Using DD-RSH-CAM+SOC in the unnamed code, we search for the share of O replaced by Se that gives BaWO4 (I4_1/a) a gap between filled and empty levels of 8.314 eV, within a tolerance of 0.100 eV. The structures used here had already been relaxed with HSE06. In this set of calculations, runs are possible at 0, 3.12, 6.25 and 12.5 % and nowhere in between.

Our first calculation is at 12.5 %, and it gives 5.614 eV.
We started at the edge of the range and landed too low. From here the search can only go one way, so we try 6.25 %. This gives 5.683 eV.
Still short of the target, so we push on to 3.12 %, which gives 5.731 eV.
Right direction, too small a step. Going on to 0 % gives 8.361 eV.
That is within the tolerance, so the search ends here after four runs.
For exactly 8.314 eV, interpolation between the runs gives about 0.06 %.

The table below lists all the runs described above, in the order they were made.

| share replaced (%) | gap between filled and empty levels (eV) |
|---|---|
| 12.5 | 5.614 |
| 6.25 | 5.683 |
| 3.12 | 5.731 |
| 0 | 8.361 |